Screening single layers that contain bromine for a given electron affinity

This entry searches 12 single layers that contain bromine for one with an electron affinity of 4.450 eV, within 0.100 eV. Candidates are calculated one by one with LDA in GPAW.

Earlier calculations give the band gap of each candidate:

<table>
<tr><th>candidate</th><th>band gap (eV)</th></tr>
<tr><td>ZnBr2</td><td>3.390</td></tr>
<tr><td>PbBr2</td><td>2.562</td></tr>
<tr><td>TiBr2</td><td>0.303</td></tr>
<tr><td>MgBr2</td><td>4.803</td></tr>
<tr><td>SbSBr</td><td>0.530</td></tr>
<tr><td>GaSBr</td><td>1.281</td></tr>
<tr><td>CuBr</td><td>1.607</td></tr>
<tr><td>ZrBr2</td><td>0.590</td></tr>
<tr><td>BiSBr</td><td>1.523</td></tr>
<tr><td>CrSBr</td><td>0.349</td></tr>
<tr><td>HfBr2</td><td>0.764</td></tr>
<tr><td>Mg4I3Br5</td><td>3.828</td></tr>
</table>

For single layers that contain bromine, earlier results indicate that the electron affinity is mostly smaller where the band gap is larger. The search uses this to decide which candidate to try.

Run 1 is SbSBr. Its electron affinity comes out as 5.508 eV. That is too high. So the next candidate has a larger band gap: PbBr2, with 2.562 eV. It gives 4.463 eV. This is the crystal searched for. The search ends.